Looking through crystals that contain lead for a given density

Among 12 crystals that contain lead, I searched for one with a density of 8.86 g/cm³, within 0.09 g/cm³. The calculations used PBE+U in SIESTA 5.4.2, one candidate per run.

The mean atomic mass is already known for each candidate. Here it is:

| candidate | structure | mean atomic mass (u) |
|---|---|---|
| Hf2TiPb3O9 | P3m1 | 78.0 |
| CuPb2BrO2 | R-3m | 98.3 |
| CuPb2H4Br2O4 | P4mm | 54.3 |
| TiSnPb2O6 | Amm2 | 67.7 |
| PbTiO3 | Amm2 | 60.6 |
| Ba2TiPbO6 | Amm2 | 62.6 |
| HfTiPb2O6 | P4mm | 73.7 |
| PbTiO3 | P4mm | 60.6 |
| TiSnPb2O6 | P4mm | 67.7 |
| V2Pb3O8 | C2 | 65.5 |
| BaHf2PbO6 | Pmm2 | 79.8 |
| ZrTiPb2O6 | P4mm | 64.9 |

Earlier results for crystals that contain lead show that those with a higher mean atomic mass mostly have a higher density. I used that to choose among the candidates. I started with TiSnPb2O6 (Amm2), which gives 7.51 g/cm³. That is too low. So the next candidate has a higher mean atomic mass: BaHf2PbO6, at 79.8 u. It gives 8.96 g/cm³. A straight line through the last two points suggests a mean atomic mass of about 79.0 u. So I took Hf2TiPb3O9, at 78.0 u, the closest remaining match. That gives 9.22 g/cm³. Hf2TiPb3O9 took the result further from the target. That shows the mean atomic mass is only a rough guide. As the result exceeds the target, the next candidate has a lower mean atomic mass. This is HfTiPb2O6, at 73.7 u, which gives 8.82 g/cm³. That settles it, after four runs in total.